PET-OMat-S+D3(BJ) calculations in UPET locate the biaxial strain in the (100) plane that gives K2NiAs2 (Cmcm) a strain normal to the plane of 2.184 %, within 0.200 %. The setup permits calculations at -2.4, -1.2, +1.2 and +2.4 % and at no other settings.

The search begins at +2.4 %, which gives -1.415 %.

The current result is too low, and a crystal that is stretched in a plane usually gets thinner across it. The search therefore tries +1.2 % next and obtains -0.971 %.

The step helps but does not reach the target. The next run, at -2.4 %, gives 2.100 %.

That meets the target of 2.184 % within the tolerance, and the search stops.